For Ba3ZrTi2O9 (P4/mmm), we search for the biaxial strain in the (100) plane that gives a minimum direct gap of 3.076 eV, within 0.006 eV. Each run uses HSE03 in the unnamed code. All structures come from a prior relaxation with PBEsol. We pick the answer from -3, -1.5, 0, +1.5 and +3 %, because those are the only settings we can run.

Our first run uses −1.5 % and returns 3.180 eV. This is too high, and one run does not show which way to go, so we try −3 % next. It gives 3.202 eV.

Since that step goes the wrong way, we try 0 %, on the other side, which gives 3.151 eV. Fitting a straight line to the last two runs puts the target near +4.4 %. We take +3 %, the closest setting, which yields 3.078 eV. This lies within the tolerance, so the search stops here after four runs.